Finding the pressure that gives Be2PtRu (P4/mmm) a chosen lattice parameter c

We want the pressure at which Be2PtRu (P4/mmm) has a lattice parameter c of 5.5756 Å, give or take 0.0030 Å, and find it with PBEsol in VASP. Only the settings 0, 2, 4, 6 and 8 GPa are available for runs.

At 0 GPa, the first value obtained is 5.6205 Å.

So far the result is too high, and we know that pressure usually shortens the lattice parameters. That points to 2 GPa as the next setting. It gives 5.6042 Å.

A straight line through the last two runs reaches the target at about 5.5 GPa. The nearest available setting is 6 GPa, which gives 5.5743 Å.

The result lies within the tolerance, which ends the search after three runs.